Picking a crystal by change in volume per atom among point defects in crystals that contain strontium

We search 8 point defects in crystals that contain strontium for a change in volume per atom of 1.0 %, within 0.1 %, using WC calculations in SIESTA, one candidate after another.

For each candidate, the distance to the site's neighbours was obtained in earlier calculations. The values are collected here.

```json
[
  {"candidate": "SrTiO3", "crystal structure": "I4/mcm", "defect": "Au-doped, cell of 40 atoms", "mean distance to neighbours (Å)": 2.056},
  {"candidate": "SrAg2Ge2", "crystal structure": "I4/mmm", "defect": "Ba-doped, cell of 25 atoms", "mean distance to neighbours (Å)": 3.460},
  {"candidate": "Sr2NCl", "crystal structure": "R-3m", "defect": "O-doped, +1% biaxial strain in the (0001) plane, cell of 28 atoms", "mean distance to neighbours (Å)": 2.641},
  {"candidate": "SrPd2As2", "crystal structure": "P4/mmm", "defect": "25% In", "mean distance to neighbours (Å)": 2.766},
  {"candidate": "SrCdF4", "crystal structure": "R-3m", "defect": "Sc-doped, cell of 24 atoms", "mean distance to neighbours (Å)": 2.170},
  {"candidate": "SrNi4O8", "crystal structure": "R-3m", "defect": "25% Co", "mean distance to neighbours (Å)": 1.879},
  {"candidate": "Sr2SbF", "crystal structure": "P4/mmm", "defect": "25% O", "mean distance to neighbours (Å)": 2.404},
  {"candidate": "SrPd2", "crystal structure": "cubic Laves", "defect": "Ag-doped, cell of 24 atoms", "mean distance to neighbours (Å)": 2.760}
]
```

For point defects in crystals that contain strontium, the distance to the site's neighbours and the change in volume per atom mostly rise together in earlier results, with a larger distance to the site's neighbours going with a larger change in volume per atom. The choice below follows this.

1. As a first candidate, Sr2SbF with 25% O gives −0.6 %.
2. The result is too low, so the search moves to a larger distance to the site's neighbours. For O-doped Sr2NCl, with 2.641 Å, the value is −1.0 %.
3. Against the rule of thumb, O-doped Sr2NCl takes the result further from the target. Clearly distance to the site's neighbours is not the only factor, and the search continues. With the value below the target, SrPd2As2 with 25% In is chosen for its larger distance to the site's neighbours of 2.766 Å. It yields 6.2 %.
4. Taking a straight line through the last two points, the target falls at a distance to the site's neighbours of about 2.676 Å. Nearest among the rest is Ag-doped SrPd2 at 2.760 Å, giving 1.0 %.

This crystal matches the target of 1.0 % within the tolerance, so it is the one we were looking for.